# Finding the pressure at which Mo (bcc) has a given product of resistivity and mean free path

Find the pressure for which the product of resistivity and mean free path of Mo (bcc) equals 5.938 ×10⁻¹⁶ Ω m², within 0.020 ×10⁻¹⁶ Ω m². The calculations use r2SCAN and run in the unnamed plane-wave code. The runs can be done at 0, 5, 10 and 15 GPa. No other settings are possible.

The first run is at 0 GPa. It gives 6.240 ×10⁻¹⁶ Ω m².
Since the first run sits at the end of the range and gives a value that is too high, only one direction is open. We try 5 GPa. This gives 6.091 ×10⁻¹⁶ Ω m².
A straight line through the last two runs reaches the target at about 10.1 GPa. The nearest setting available is 10 GPa. It gives 5.942 ×10⁻¹⁶ Ω m².
This is within the tolerance, so the search ends.

All runs so far are collected in the following table, in order.

```
pressure (GPa)  resistivity × mean free path (×10⁻¹⁶ Ω m²)
0                                                    6.240
5                                                    6.091
10                                                   5.942
```